**Finding a crystal with a given transverse speed of sound among crystals that contain titanium**

The target is a transverse speed of sound of 5.9 km/s, with a tolerance of 0.1 km/s, and the candidates are 10 crystals that contain titanium. Their transverse speed of sound is calculated one by one with PBE in GPAW 26.7.0. Each candidate's mean atomic mass is known from the outset and is listed below.

```json
[
  {"candidate": "CaTi2PbO6", "structure": "Pmm2", "mean atomic mass (u)": 43.9},
  {"candidate": "Sr2TiPbO6", "structure": "P4mm", "mean atomic mass (u)": 52.6},
  {"candidate": "SrTiO3", "structure": "cubic perovskite", "mean atomic mass (u)": 36.7},
  {"candidate": "ZrTiN2", "structure": "P4/mmm", "mean atomic mass (u)": 41.8},
  {"candidate": "ZrTiC2", "structure": "P4/mmm", "mean atomic mass (u)": 40.8},
  {"candidate": "TiN", "structure": "rock salt", "mean atomic mass (u)": 30.9},
  {"candidate": "TiP", "structure": "rock salt", "mean atomic mass (u)": 39.4},
  {"candidate": "TiAs", "structure": "rock salt", "mean atomic mass (u)": 61.4},
  {"candidate": "TiAl", "structure": "P4/mmm", "mean atomic mass (u)": 37.4},
  {"candidate": "TiSiO4", "structure": "Cmmm", "mean atomic mass (u)": 23.3}
]
```

Earlier results suggest a useful rule for crystals that contain titanium: where the mean atomic mass is higher, the transverse speed of sound is mostly lower. The search followed this rule in choosing candidates.

Starting with CaTi2PbO6, the calculated transverse speed of sound is 2.7 km/s. As this is below the target, the next candidate is TiSiO4, whose mean atomic mass of 23.3 u is lower. Its calculation yields 5.9 km/s. This crystal therefore meets the target of 5.9 km/s, and no further candidates need to be examined.